Candidates for a given effective electron mass from crystals of space group P-3m1

Among 10 crystals of space group P-3m1, which one has an effective electron mass of 0.12 mₑ? The tolerance is 0.03 mₑ. Candidates are calculated one after another with GLLB-SC in GPAW. Before these calculations, all structures had been relaxed with PBEsol. For each candidate, the band gap is already available from earlier calculations. These values are collected in the following table.

```
candidate  band gap (eV)
GaIn2N3             1.09
CaMg2Bi2            1.44
MgAl2C2             3.15
BaZn2F6             7.05
Ca2PbF6             7.68
CaZn2P2             1.59
AlGa2InO6           4.34
Sc2GaN3             2.29
K3NaS2O8           10.03
BaCa2F6            12.48
```

For crystals of space group P-3m1, earlier results link the band gap and the effective electron mass. Where the band gap is larger, the effective electron mass is mostly larger. This guides the selection. The calculation for BaZn2F6 comes first. It yields 0.85 mₑ. Too high, so we move to a smaller band gap. The candidate is GaIn2N3, at 1.09 eV. The calculation yields 0.11 mₑ. GaIn2N3 meets the target with 0.11 mₑ. The search took two runs.